Task: among 14 crystals that contain palladium, find one with a formation energy of -0.155 eV/atom ± 0.030 eV/atom. Candidates are calculated one by one with PBE in VASP 6.6.1.

From earlier calculations, the volume per atom is available for every candidate. These values are tabulated below.

```json
[
  {"candidate": "PdIrGe2", "structure": "Pmc2_1", "volume per atom (Å³)": 16.28},
  {"candidate": "EuPdPtAs2", "structure": "P4/nmm", "volume per atom (Å³)": 19.91},
  {"candidate": "Fe2PdPt", "structure": "I4/mmm", "volume per atom (Å³)": 13.92},
  {"candidate": "Na4PdPtF12", "structure": "R-3m", "volume per atom (Å³)": 14.34},
  {"candidate": "PdPt2Te3", "structure": "Cmc2_1", "volume per atom (Å³)": 22.23},
  {"candidate": "Pd2Si", "structure": "I4/mmm", "volume per atom (Å³)": 15.68},
  {"candidate": "Pd6SiGe2", "structure": "P-6", "volume per atom (Å³)": 15.18},
  {"candidate": "PdTeSe", "structure": "C2/m", "volume per atom (Å³)": 22.78},
  {"candidate": "SrPd2Ge2", "structure": "I4/mmm", "volume per atom (Å³)": 20.50},
  {"candidate": "Co5Pd", "structure": "P-6m2", "volume per atom (Å³)": 11.73},
  {"candidate": "MnFe3Co2Pd2", "structure": "P4mm", "volume per atom (Å³)": 12.92},
  {"candidate": "NiPdSn2", "structure": "P2_1/m", "volume per atom (Å³)": 18.67},
  {"candidate": "NiCu2Pd3B", "structure": "Fd-3m", "volume per atom (Å³)": 12.54},
  {"candidate": "CrNiPd2B2", "structure": "C222", "volume per atom (Å³)": 11.77}
]
```

For crystals that contain palladium, a larger volume per atom has mostly been found together with a lower formation energy in earlier results. The next candidate was selected on this basis. The first candidate is NiPdSn2. Its formation energy comes out as -0.349 eV/atom. This is too low, so a crystal with a smaller volume per atom is taken next: PdIrGe2, with 16.28 Å³. It gives -0.408 eV/atom. PdIrGe2 does not follow the rule of thumb: its result moved away from the target. Factors besides the volume per atom matter. Search continued. To raise the value, Na4PdPtF12 is calculated (volume per atom 14.34 Å³, smaller): -1.986 eV/atom. Contrary to expectation, Na4PdPtF12 lies further from the target. So the volume per atom alone does not decide the outcome, and the search goes on. Since the result is too low, CrNiPd2B2 follows, its volume per atom being smaller at 11.77 Å³. It gives 0.002 eV/atom. The value exceeds the target. A larger volume per atom is chosen, that of MnFe3Co2Pd2 (12.92 Å³), giving -0.049 eV/atom. Since the result is too high, Fe2PdPt follows, its volume per atom being larger at 13.92 Å³. It gives -0.149 eV/atom. This result meets the target of -0.155 eV/atom, so the crystal sought has been found, after six runs.